At which biaxial strain in its plane does the film height of ZrTe2 (single layer) come to 3.40 Å, within 0.01 Å? This is determined from PET-OMAD-S calculations carried out in UPET 0.3.1. Runs can be performed at 0, +1.5, +3 and +6 % and at no other settings.

At 0 %, the first calculation yields 3.65 Å. The search began at an extreme of the available settings. The value obtained there was too high, which leaves only settings on one side. Of these, +3 % is taken next and gives 3.53 Å. From a linear estimate based on the last two runs, the target lies at about +6.2 %. The next run is therefore made at +6 %, the nearest available setting, and gives 3.40 Å. With this result inside the tolerance, the search ends.